## BaSrHf2O6 (P4/mmm) with the strain along [100] under uniaxial stress varied to match a required volume per atom

Using CHGNet 0.3.0+D3(BJ) in the chgnet package, we searched for the strain along [100] under uniaxial stress at which the volume per atom of BaSrHf2O6 (P4/mmm) equalled 14.445 Å³ within 0.010 Å³. The available settings were -0.8, 0, +0.8 and +1.6 %, and no calculations were made between or beyond them.

Starting at 0 %, we found 14.316 Å³. Given a value that was too low, and given that stretching a crystal usually gives it more volume, the search moved to +1.6 %. The calculation returned 14.446 Å³. This was within the tolerance of the target, and the search ended after two runs. Between the runs, interpolation gave about +1.588 % as the setting for exactly 14.445 Å³.